Calculations with rev-vdW-DF2 in Quantum ESPRESSO are used to find at which pressure the volume per atom of ReWTe4 (P-6m2) equals 22.7 Å³, within 0.2 Å³. Calculations are available only at 0, 1.5, 3 and 6 GPa.

A first run at 0 GPa yields 25.9 Å³.

The value found up to this point is too high. Pressure lowers the volume per atom, so the search moves to 1.5 GPa, where the result is 24.8 Å³.

The last two runs, joined by a straight line, point to about 4.4 GPa. The nearest setting on offer is 3 GPa. It gives 24.0 Å³.

A straight line through the last two runs reaches the target at about 5.4 GPa. The nearest available setting is 6 GPa, which gives 22.8 Å³.

Since the value is now within the tolerance, no further runs are needed. The search took four runs in all.